I want to find, among 11 crystals of space group R-3m, one with a longitudinal speed of sound of 7.743 km/s within 0.200 km/s. Each candidate is calculated separately with SevenNet-l3i5 in SevenNet.

Known in advance is the mean atomic mass of each candidate, as follows.

```
candidate  mean atomic mass (u)
Zr2Hf2C3N                  73.7
MgGeN2                     31.2
NaSbO2                     44.2
Nb2W3                     147.5
Mg3ZnO4                    25.3
SrSnF4                     47.1
LiAlTe2                    72.3
TiSnC2                     47.6
InCd2N                     88.4
CuIr                      127.9
ZrHf3N4                    85.3
```

I choose using a trend from earlier results for crystals of space group R-3m: where the mean atomic mass is higher, the longitudinal speed of sound is mostly lower. My first choice is InCd2N, which gives 3.184 km/s. Too low. I move to a lower mean atomic mass and choose Mg3ZnO4 (25.3 u), which gives 7.718 km/s. This crystal is the answer, and I need no further candidates.